### Search among crystals that contain tungsten by mean nearest-neighbour distance

A mean nearest-neighbour distance of 2.57 Å, within 0.03 Å, is the target for a search among 11 crystals that contain tungsten. Each candidate is calculated in turn with r2SCAN in the unnamed code.

For every candidate, the mean atomic mass is available in advance, as listed here.

| candidate | structure | mean atomic mass (u) |
|---|---|---|
| Ir2W | Cmcm | 189.43 |
| V3W | P4/mmm | 84.17 |
| Al8NiCuW2 | P4/mmm | 58.81 |
| CsNbWO6 | Imma | 56.18 |
| W2MoC3 | P-6m2 | 83.28 |
| W3Mo | P4_2/mmc | 161.87 |
| TaWMo2 | Heusler | 139.17 |
| K2WO4 | C2/m | 46.58 |
| Nb2W3 | Fmmm | 147.47 |
| ZrWC2 | P-6m2 | 74.77 |
| W7Mo | C2/m | 172.85 |

Among crystals that contain tungsten, a higher mean atomic mass has mostly gone with a larger mean nearest-neighbour distance in earlier results. The choice of candidate is guided by this.

The first candidate is TaWMo2, with a calculated mean nearest-neighbour distance of 2.76 Å.

As the last value lies above the target, V3W, with a lower mean atomic mass of 84.17 u, follows. It yields 2.62 Å.

A linear estimate from the last two results places the target at a mean atomic mass near 64.53 u. The closest remaining candidate is Al8NiCuW2, at 58.81 u, which yields 2.55 Å.

This is the crystal that was looked for. The search is concluded after three runs.